The question was which shear strain between [001] and [110] gave AlCoCuRu (P4mm) a mean nearest-neighbour distance of 2.449 Å, within 0.004 Å. It was answered with calculations using PET-OMat-S in UPET. Only the settings 0, +2.25, +4.5 and +6.75 % were available for the runs.

A first calculation was made at 0 %. The result was 2.503 Å. A value that was too high came from the first run, which had used the setting at the end of the range. The search therefore continued with +2.25 % on the only side left, and this run gave 2.475 Å. Following a straight line through the last two points, the target was expected at about +4.3 %. The next run, at +4.5 %, gave 2.448 Å. The result lay close enough to the target of 2.449 Å, so the search stopped here.